The shortest interatomic distance of Ir (fcc) depends on the pressure. We look for the pressure at which it equals 2.719 Å, within 0.001 Å. All runs use r2SCAN in the unnamed code. The allowed settings are -1, 0, 2.1 and 9 GPa, and no others.

Step 1: run at -1 GPa. The value is 2.721 Å.

We have a value that is too high. It is known that pressure usually brings the atoms closer together. That points the search toward 2.1 GPa. With 2.1 GPa we obtain 2.713 Å.

A straight line through the last two runs reaches the target at about -0.2 GPa. The nearest available setting is 0 GPa. It gives 2.718 Å.

This is within the tolerance. The search ends here.